In this example, runs with PBEsol in VASP are made at different settings of strain along [001] under uniaxial stress until the uniaxial stress of Al3Ga5N8 (Cm) lies within 0.400 GPa of 4.255 GPa. Calculations are available only at the following settings: -1.5, -0.75, +0.75 and +1.5 %.

Starting at -0.75 %, the calculation gives -2.225 GPa. The current value is too low, and more stretching needs more tensile stress. Accordingly, +0.75 % is chosen next. It gives 2.231 GPa. A straight line through the last two points puts the target near +1.43 %. We run at +1.5 %, the nearest available setting, and obtain 4.455 GPa. This agrees with the target of 4.255 GPa to within the tolerance, which ends the search after three runs.